Here we search for the strain along [001] under uniaxial stress that gives TaNb3Bi2As2 (Pmm2) a density of 10.403 g/cm³, with a tolerance of 0.009 g/cm³, by running WC calculations in SIESTA. Runs are available at 0, +1.5, +3 and +4.5 % and at no other settings.

Starting at +1.5 %, the calculation returns 10.519 g/cm³. It helps to recall that stretching a crystal usually lowers its density. With the value too high, this points us toward +4.5 %, which gives 10.407 g/cm³. We are now close enough to the target of 10.403 g/cm³, and the search is complete after two runs.